### Determination of the share of P replaced by As at which CdGeP2 (I-42d) attains a specified lattice parameter c

The question considered is which share of P replaced by As brings the lattice parameter c of CdGeP2 (I-42d) to 11.317 Å, with a tolerance of 0.020 Å. It is answered by PBEsol calculations in the unnamed code. The search is restricted to the computed settings, namely 0, 25, 50, 75 and 100 %.

The first run, at 50 %, gives 11.094 Å. The result lies below the target. To establish the direction, a second calculation is performed at 100 %, which yields 11.311 Å. This value lies within the tolerance of the target, and the search stops after two runs.